Which of 11 crystals of space group R3m has a minimum direct gap of 2.24 eV, within 0.09 eV? To find out, we calculate the minimum direct gap with r2SCAN in VASP, one candidate at a time. Keep in mind that a different method, PBEsol, was used to relax the crystal structures before these calculations were done.

The mean atomic mass is already known for every candidate and is listed in the table below.

| candidate | mean atomic mass (u) |
|---|---|
| In5As4P | 90.48 |
| CaZnSeS | 54.12 |
| Ga5As3P2 | 63.53 |
| Ga3AlN4 | 36.52 |
| Al4As3P | 45.46 |
| Zn3Al2O6 | 31.46 |
| ZnPbTe2 | 131.94 |
| ScInCd3O6 | 53.91 |
| Al2Ga3SbAs4 | 68.46 |
| NaBiTe2 | 121.79 |
| Ga4InAsP4 | 59.25 |

Among crystals of space group R3m, earlier results show that the minimum direct gap is mostly smaller when the mean atomic mass is higher. This guided which candidate we tried.

The first candidate is ScInCd3O6, and its minimum direct gap comes out as 0.98 eV. This is too low, so we next take a crystal with a lower mean atomic mass: Zn3Al2O6, whose mean atomic mass is 31.46 u. It gives 2.20 eV. This crystal fulfils the target of 2.24 eV. It is the one we were looking for, found after two runs.